At which biaxial strain in the (110) plane does the density of ZrHfO4 (P-4m2) reach 7.94 g/cm³, within 0.01 g/cm³? We answer this with MACE-MPA-0 calculations in MACE. The search is limited to the settings -0.5, 0, +0.5 and +1 %.

Starting at 0 %, the calculation gives 8.01 g/cm³. The current result is too high, and stretching a crystal usually lowers its density. The next run therefore uses +1 % and yields 7.88 g/cm³. A linear estimate from the last two runs puts the target near +0.54 %. We run at +0.5 %, the closest available setting, and obtain 7.94 g/cm³. With the result inside the tolerance around the target of 7.94 g/cm³, the search finishes after three runs.